The task here is to find the biaxial strain in the (0001) plane at which the density of GeSnSe2 (R-3m) comes to 5.948 g/cm³, within 0.006 g/cm³. We answer it by calculation with r2SCAN in the unnamed code. For this question the available settings are -1, -0.5, 0, +0.5 and +1 %, and the answer must be drawn from among them.

Starting at 0 %, we find 5.885 g/cm³.
The value so far is too low. Since stretching a crystal usually lowers its density, the next setting lies on the side that corrects this, and it is -1 %. It gives 5.950 g/cm³.
This lies within the tolerance of the target, so the search ends after two runs.
An interpolation between the runs places the exact value of 5.948 g/cm³ at about -0.969 %.